Searching crystals that contain vanadium for a chosen density of states near the Fermi level

Which of 12 crystals that contain vanadium has a density of states near the Fermi level of 0.22 states/eV per atom, to within 0.01 states/eV per atom? We calculate the density of states near the Fermi level for one candidate at a time, using r2SCAN+rVV10 in the unnamed plane-wave code. The crystal structures used here had already been relaxed with PBE+D3(BJ), which is a different method. The following table gives the mean atomic mass of each candidate. These values are already known.

```
candidate	structure	mean atomic mass (u)
VAsSe2S2	P3m1	58
HfVS4	P2/m	60
VInSe2S2	P3m1	65
VBiSe2S2	P3m1	80
VGaSe2S2	P-6m2	57
VMoSeS3	P3m1	54
VCoSe2S2	P-6m2	55
VPSe2S2	P3m1	51
VMnSe2S2	P-6m2	55
VSnPbC	Pmm2	97
VWS4	P-6m2	61
ScVSe2S2	P3m1	53
```

We can use earlier results for crystals that contain vanadium here: those with a higher mean atomic mass mostly have a higher density of states near the Fermi level, so this guides the choice.

The first candidate is VBiSe2S2. Its density of states near the Fermi level comes out as 0.38 states/eV per atom.

The result is above the target, so the next candidate should have a lower mean atomic mass. We choose VInSe2S2, with 65 u, and get 0.41 states/eV per atom.

With VInSe2S2, we have moved away from the target despite the rule of thumb. The mean atomic mass alone does not decide the result, and we carry on searching. Since the value is too high, we look for a lower mean atomic mass. VPSe2S2 has 51 u, and its result is 0.22 states/eV per atom.

The result is near enough to 0.22 states/eV per atom, and this crystal is the one we wanted.